Using VASP with PBEsol, the maximum zone-centre phonon frequency without LO shift is calculated for candidates from 10 crystals of space group Pm-3m, one at a time, until one reaches 462 cm⁻¹ within 10 cm⁻¹. Earlier calculations give the following values of bulk modulus for the candidates.

```
candidate  bulk modulus (GPa)
Ca3AsI3                 33.15
Ba3SnO                  41.64
Nb3VC4                 318.09
Na3AgO                  30.98
Hf3InN4                241.78
HfIn3N4                181.99
Mg3GaP                  45.27
Y3ScP4                  93.40
Sc3InN                 115.08
Sc3MoN                 128.53
```

Among crystals of space group Pm-3m, a higher bulk modulus has mostly gone with a higher maximum zone-centre phonon frequency without LO shift in earlier results. This trend is used to choose which candidate to try. The search starts with Hf3InN4, which gives 474 cm⁻¹. Since the result is above the target, Sc3MoN is chosen next for its lower bulk modulus of 128.53 GPa. Its result is 458 cm⁻¹. This meets the target of 462 cm⁻¹ to within tolerance, and the search among the crystals ends.